Which of the lead-doped crystals has the wanted maximum gap near the Fermi level?

We have 13 lead-doped crystals and want one with a maximum gap near the Fermi level of 0.8 eV, within 0.1 eV. The maximum gap near the Fermi level is calculated for one candidate at a time, with LDA using CP2K.

Each candidate's distance to the site's neighbours has been calculated before, and the values are summarised below.

```
candidate   crystal structure                      defect  mean distance to neighbours (Å)
Al5InN6                    Cm  Pb-doped, cell of 24 atoms                             2.23
GaIn3P4                 P-43m  Pb-doped, cell of 32 atoms                             2.64
AlGa4As5                  I-4  Pb-doped, cell of 40 atoms                             2.66
AlGa5As2P4               P3m1  Pb-doped, cell of 36 atoms                             2.60
CaF2                 fluorite  Pb-doped, cell of 48 atoms                             2.45
CdP2                   Pna2_1  Pb-doped, cell of 24 atoms                             2.53
SiBi4Te7                P-3m1  Pb-doped, cell of 48 atoms                             3.15
ZnSnP2                  I-42d  Pb-doped, cell of 40 atoms                             2.55
Al2PN                    P3m1  Pb-doped, cell of 36 atoms                             2.53
Al4C3                    R-3m  Pb-doped, cell of 28 atoms                             2.12
GeSb2Te2S2                R3m  Pb-doped, cell of 28 atoms                             2.97
ZnGa2O4                spinel  Pb-doped, cell of 28 atoms                             2.22
Ag2BrCl                  R-3m  Pb-doped, cell of 28 atoms                             2.93
```

For lead-doped crystals, a larger distance to the site's neighbours has mostly gone together with a smaller maximum gap near the Fermi level in earlier results. We use this to decide which candidate to try. Our first choice is Pb-doped SiBi4Te7, and its maximum gap near the Fermi level turns out to be 0.2 eV. That is too low, so the next candidate should have a smaller distance to the site's neighbours: Pb-doped GeSb2Te2S2, at 2.97 Å. It gives 0.3 eV. As the value falls short of the target, a crystal with a smaller distance to the site's neighbours is chosen next. This is Pb-doped Ag2BrCl, at 2.93 Å, and the result is 0.8 eV. This matches the target within the tolerance, so this crystal is the one we were looking for.